We look for the share of Ti replaced by Hf that gives TiC (rock salt) an entropy at 298 K of 19.4 J/(K·mol of atoms), within 0.4 J/(K·mol of atoms). Each run is a PBEsol calculation in VASP 6.6.1. You can run the calculation at 0, 25, 50, 75 and 100 %, but at no other setting.

We start at 50 %. The result is 16.3 J/(K·mol of atoms). This falls short of the target. One point is not enough to choose a direction. At 25 % we get 14.2 J/(K·mol of atoms).

That was the wrong direction. The next run is at 75 %, on the other side. It gives 18.0 J/(K·mol of atoms). A straight line through the last two points crosses the target near 93 %. The closest setting we can run is 100 %. It gives 19.4 J/(K·mol of atoms). This lies within the tolerance. The search took four runs.

The table below lists all runs in the order in which they were made.

```
share replaced (%)  entropy at 298 K (J/(K·mol of atoms))
50                                                   16.3
25                                                   14.2
75                                                   18.0
100                                                  19.4
```